## Which biaxial strain in the (001) plane gives LuYZrTa (Pmm2) the mean nearest-neighbour distance we want

The question is at which biaxial strain in the (001) plane the mean nearest-neighbour distance of LuYZrTa (Pmm2) reaches 3.093 Å, within 0.002 Å. I answered it with SevenNet-l3i5 calculations in SevenNet. At the moment the only settings I can compute are -2.25, -1.5, -0.75 and 0 %.

The first run, at -1.5 %, gives 3.081 Å. Right now the value is too low. Since stretching a crystal usually moves its atoms apart, I moved to -0.75 %. The value there is 3.093 Å. That result meets the target within the tolerance. No further runs are needed.